Calculations with PBEsol in the unnamed plane-wave code are used to find out at which pressure the lattice parameter a of Co2Sn3Pb (Fmm2) equals 5.4282 Å, to within 0.0060 Å. Calculations are possible at 0, 2, 4, 6 and 8 GPa. Settings in between these values are not covered.

At 0 GPa, the first calculation gives 5.4631 Å.

A result that is too high can be corrected with a known relation, namely that pressure usually shortens the lattice parameters. Following it, the search continues at 2 GPa, which gives 5.4277 Å. The search is complete after two runs, because this value is within the tolerance.